**Matching a set value of change in volume per atom in a screen of lead-doped crystals that contain germanium**

Among 8 lead-doped crystals that contain germanium, one with a change in volume per atom of 2.47 %, within 0.20 %, was sought. The change in volume per atom was calculated for one candidate at a time with GPAW 26.7.0 at the PBE level.

The candidates are listed below together with their distance to the site's neighbours, taken from earlier calculations.

| candidate | crystal structure | defect | mean distance to neighbours (Å) |
|---|---|---|---|
| SiGe | R3m | Pb-doped, cell of 42 atoms | 2.64 |
| InCuGeS4 | I-4 | Pb-doped, cell of 35 atoms | 2.74 |
| CaBe2Ge2 | P4/nmm | Pb-doped, cell of 30 atoms | 2.58 |
| In2Ge2O7 | Fd-3m | Pb-doped, cell of 44 atoms | 2.29 |
| MoSiGe | I4mm | Pb-doped, cell of 27 atoms | 2.79 |
| Li2CdSiGe2 | R3m | Pb-doped, cell of 24 atoms | 3.11 |
| Si2GeSn | Pm | Pb-doped, +1.5% biaxial strain in the (010) plane, cell of 32 atoms | 2.67 |
| LiGeB4 | Pmmm | Pb-doped, cell of 24 atoms | 2.78 |

The selection is guided by earlier results for lead-doped crystals that contain germanium, in which a larger distance to the site's neighbours mostly went with a larger change in volume per atom.

The calculations began with Pb-doped In2Ge2O7, whose change in volume per atom came out as 1.43 %.

The value falls short of the target. Accordingly, Pb-doped SiGe, whose distance to the site's neighbours is larger at 2.64 Å, was calculated next and yielded 1.49 %.

Since the last result was too low, a candidate with a larger distance to the site's neighbours was taken. For Pb-doped InCuGeS4 (2.74 Å), 2.20 % was obtained.

A linear estimate from the last two results indicated a distance to the site's neighbours of about 2.78 Å. The nearest remaining candidate, Pb-doped LiGeB4 (2.78 Å), yielded 7.57 %.

The search was stopped after four runs. As follows from the results collected and the rule applied, the wanted crystal should have a distance to the site's neighbours between 2.74 Å and 2.78 Å. No candidate in this interval remains to be tried. Of the values obtained, 2.20 % for Pb-doped InCuGeS4 came closest to 2.47 %.